The task is to find the biaxial strain in the (001) plane at which Ga2AsP (P-4m2) has a minimum direct gap of 0.850 eV, within 0.010 eV. The calculations use PW91 in Quantum ESPRESSO. Results can be obtained at -4.5, -3, -1.5 and 0 % only.

A first calculation at 0 % yields 0.773 eV. The first run used an end setting. Its result is too low. So the remaining candidates all lie on one side. The run at -3 % comes next. It yields 0.914 eV. The linear estimate from the last two runs is about -1.6 %. The next run uses the nearest available setting, -1.5 %, and gives 0.850 eV. This matches the target of 0.850 eV within the tolerance. The search stops here.

The table lists each run described above, in order.

```
strain (%)  minimum direct gap (eV)
0                             0.773
-3                            0.914
-1.5                          0.850
```